Using GPAW 26.7.0 with GLLB-SC, we search for the pressure at which the band gap of In2SeS (P3m1) equals 1.208 eV to within 0.006 eV. All structures had first been relaxed with PBE+D3(BJ), and the calculations were then done on those structures. Only the following settings can be computed: 0, 1.5, 3 and 6 GPa.

We begin at 0 GPa, which gives 1.189 eV. Since the first run sat at an extreme setting and gave too low a value, only one direction is left to search. The next run used 3 GPa. It gave 1.292 eV. The runs at 0 GPa and 3 GPa lie on either side of the target, so we try 1.5 GPa in between and obtain 1.205 eV. This is within the tolerance, so the search ends here.